Which of these 12 crystals that contain chlorine has a band gap of 0.982 eV, within 0.090 eV? The band gap is calculated with optB88-vdW in CP2K 2026.2, one candidate at a time. Earlier calculations already give the formation energy for every candidate, as listed here.

| candidate | structure | formation energy (eV/atom) |
|---|---|---|
| ScInAsCl | R3m | −1.04 |
| ZnCdAsCl | P3m1 | −0.53 |
| AuBiCl4 | C2/m | −0.75 |
| Cs2PdBr3Cl | Amm2 | −1.53 |
| KNbCl6 | F-43m | −1.75 |
| Cs2SnBr2Cl4 | I4/mmm | −1.73 |
| ZrHfBr3Cl5 | P1 | −2.00 |
| TiCl4 | C2/c | −1.87 |
| Ca2CdSnCl8 | P4mm | −1.81 |
| GaInAsCl | R3m | −0.47 |
| InCuBrCl | Amm2 | −0.63 |
| Ti2BrN2Cl | Pmm2 | −1.79 |

Earlier results for crystals that contain chlorine show that those with a higher formation energy mostly have a smaller band gap, which helps guide the choice.

1. First up is KNbCl6, with a result of 1.895 eV.
2. Too high. Moving to a higher formation energy, the next choice is ScInAsCl (−1.04 eV/atom), which yields 1.405 eV.
3. That is too high, so the next candidate has a higher formation energy: AuBiCl4, with −0.75 eV/atom. It gives 0.940 eV.

This crystal is within the tolerance, and the search is complete.